## The density of crystals that contain ruthenium and the search for a target value

Among 14 crystals that contain ruthenium, we looked for a density of 13.87 g/cm³, within 0.30 g/cm³. The density was computed with PET-MAD-S 1.6 in UPET 0.3.1 for one candidate at a time.

The table gives the mean atomic mass, known beforehand for all candidates.

```json
[
  {"candidate": "Zr2RuC", "structure": "P6_3/mmc", "mean atomic mass (u)": 73.88},
  {"candidate": "Ta3Ru2", "structure": "P4/mmm", "mean atomic mass (u)": 149.00},
  {"candidate": "NbPtRu2", "structure": "P4/mmm", "mean atomic mass (u)": 122.53},
  {"candidate": "ZnIrRuSn", "structure": "P4mm", "mean atomic mass (u)": 119.34},
  {"candidate": "AlRu7", "structure": "Fm-3m", "mean atomic mass (u)": 91.81},
  {"candidate": "Cu2RuMo", "structure": "P4/mmm", "mean atomic mass (u)": 81.03},
  {"candidate": "PtRu", "structure": "CsCl type", "mean atomic mass (u)": 148.07},
  {"candidate": "Ru7B3", "structure": "P6_3mc", "mean atomic mass (u)": 73.99},
  {"candidate": "Ru2SiGe", "structure": "P2_1", "mean atomic mass (u)": 75.71},
  {"candidate": "Al4NiCuRhRu", "structure": "Pmm2", "mean atomic mass (u)": 54.27},
  {"candidate": "HfRuTe", "structure": "half-Heusler", "mean atomic mass (u)": 135.72},
  {"candidate": "Ta2Ru", "structure": "I4/mmm", "mean atomic mass (u)": 154.32},
  {"candidate": "LaRu4P12", "structure": "Im-3", "mean atomic mass (u)": 53.82},
  {"candidate": "AlCu2Ru", "structure": "P-3m1", "mean atomic mass (u)": 63.79}
]
```

We guided the choice by a trend seen in earlier results for crystals that contain ruthenium. Those with a higher mean atomic mass mostly show a higher density. The first calculation, for AlRu7, gives 11.22 g/cm³. The value is too low. The next candidate, ZnIrRuSn, has a higher mean atomic mass of 119.34 u and gives 13.24 g/cm³. The linear estimate for the mean atomic mass is 127.93 u. Among those left, NbPtRu2 is closest, at 122.53 u. Its value is 13.78 g/cm³. The result lies within the tolerance. This crystal is the one sought for a target of 13.87 g/cm³, found after three runs.